Search for the thickness of a film with (10-10) faces that brings the minimum direct gap of AlP (wurtzite) to 3.020 eV, within 0.020 eV, using HSE06@PBE calculations in GPAW. These calculations use geometries relaxed earlier with r2SCAN. Calculations are limited to the settings 6.7, 10, 13.4 and 16.7 Å.

Began at 13.4 Å and got 2.729 eV. Result below target, direction not yet known. A further run at 10 Å gives 2.768 eV.

Still short of the target after the last step, so further in the same direction, to 6.7 Å. Result: 3.017 eV. The run at 6.7 Å, with 3.017 eV, is close enough to 3.020 eV. Total: three runs.